### Locating a prescribed mean nearest-neighbour distance within crystals that contain zinc

Which of 9 crystals that contain zinc has a mean nearest-neighbour distance of 1.732 Å, within 0.020 Å? The mean nearest-neighbour distance is calculated with SevenNet-0 in SevenNet 0.13.0, one candidate at a time.

Known beforehand for all candidates is the mean atomic mass, given here:

```
candidate      structure  mean atomic mass (u)
ZnNi3N             Pm-3m                 51.09
Zn2GeO4            I-42d                 38.20
ZnGeO3              C2/m                 37.20
ZnSnN2               R3m                 53.03
MgZnSn4O10          Amm2                 45.28
Mg2ZnCdS2O2           Pm                 40.31
Zn2CdHgS4           P3m1                 71.50
RbZnCO3F           P-6m2                 32.84
Li4Mg2ZnCdAg8       P2/m                 69.82
```

For crystals that contain zinc, earlier results link a higher mean atomic mass to a larger mean nearest-neighbour distance in most cases. Candidates are chosen with this in mind.

First, Li4Mg2ZnCdAg8 is calculated. Result: 2.773 Å. Too high. A crystal with a lower mean atomic mass is chosen, ZnGeO3 (37.20 u), and gives 1.823 Å. The last two results define a straight line that reaches the target at a mean atomic mass of about 34.08 u. The next candidate, RbZnCO3F (32.84 u), gives 1.745 Å. This matches 1.732 Å within the tolerance. The search ends here.